**Worked solution: matching the density of SiC2 (P-3m1) by choice of biaxial strain in the (0001) plane**

I want the biaxial strain in the (0001) plane at which SiC2 (P-3m1) has a density of 3.11 g/cm³, to within 0.01 g/cm³. To find it, I run PBEsol calculations in GPAW. Runs are only possible at -1, -0.5, 0, +0.5 and +1 %.

I start at 0 %, which gives 3.17 g/cm³. +1 % is the next setting I try, because the value is too high and stretching a crystal usually lowers its density. It yields 3.11 g/cm³. With this I have met the target of 3.11 g/cm³ after two runs.